# Elastic constant C44 as a selection criterion within crystals of space group R-3m that contain nitrogen

Among 11 crystals of space group R-3m that contain nitrogen, which has an elastic constant C44 of 135.2 GPa, within 2.0 GPa? To find out, we calculated the elastic constant C44 of one candidate at a time with SevenNet-0 in SevenNet. Below, the candidates are listed together with their volume per atom from earlier calculations.

| candidate | volume per atom (Å³) |
|---|---|
| Zr5Hf2N7 | 12.12 |
| Zr2NO | 12.27 |
| Sc3GaN4 | 10.96 |
| BaZrN2 | 16.27 |
| Sc4InN5 | 11.73 |
| TaNb4N5 | 11.15 |
| Si3Ge3N8 | 9.33 |
| TaVCN | 10.04 |
| Zr3Ge3N8 | 12.13 |
| ScAlN2 | 10.03 |
| Y2ScAlN4 | 12.38 |

For crystals of space group R-3m that contain nitrogen, earlier results indicate that the elastic constant C44 is mostly lower where the volume per atom is larger. The choice of candidates follows this trend.

1. Starting with BaZrN2, we obtain an elastic constant C44 of 61.5 GPa.
2. Since the result is too low, we moved to a smaller volume per atom and calculated TaNb4N5 (11.15 Å³), obtaining 66.8 GPa.
3. Too low a value calls for a smaller volume per atom. The next candidate is Si3Ge3N8, at 9.33 Å³, and it gives 133.8 GPa.

That matches the target of 135.2 GPa, so this is the crystal sought, found after three runs.